Goal: the uniaxial strain along z at which the band gap of Te (P3_121) reaches 0.50 eV, within 0.01 eV. Calculations with r2SCAN in the unnamed code answer this. Runs are possible only at -0.79, 0, +0.72 and +1.05 %.

Run 1 at 0 % gives 0.54 eV. The value is too high. With one run the direction is unknown, so we try +0.72 %, which gives 0.50 eV. The run at +0.72 % gives 0.50 eV, which meets the target. The search ends after two runs.